Finding the strain along [0001] under uniaxial stress that gives Si3Ge3N8 (P-6) a target transverse strain

The goal is a transverse strain of 0.169 %, within 0.040 %, for Si3Ge3N8 (P-6), and the setting we vary is the strain along [0001] under uniaxial stress. All runs use PET-OMat-S in UPET. Because runs can only be done at -2, -1, +1 and +2 %, the question has to be settled at one of these settings.

A first run at -2 % comes out at 0.372 %. Our current value is too high. Physics points the way here: a crystal that is stretched in one direction usually shrinks across it. Following that, we moved to -1 % and obtained 0.188 %. The result is within the tolerance, which completes the search after two runs.